# Which of the crystals with the rutile structure has the wanted band gap

Target: band gap equal to 1.3 eV within 0.2 eV, among 8 crystals with the rutile structure. Method LDA, code unnamed, one candidate per run. Known volumes per atom from earlier calculations, per candidate:

```
candidate  volume per atom (Å³)
Hf2N                      14.71
PbO2                      13.77
MgF2                      10.42
SnO2                      11.86
TiO2                      10.06
CrO2                       9.02
Zr2N                      15.41
SiO2                       7.66
```

The choice is guided by earlier results for crystals with the rutile structure, where a larger volume per atom mostly came with a smaller band gap.

Starting with Zr2N, the band gap comes out as 0.0 eV.

Too low. Moving to a smaller volume per atom, I ran PbO2 (volume per atom 13.77 Å³) and got 0.0 eV.

Below target, so the next candidate has a smaller volume per atom: SnO2 at 11.86 Å³. It gives 1.2 eV.

That is close enough to 1.3 eV to be within the tolerance, so this crystal is the one sought.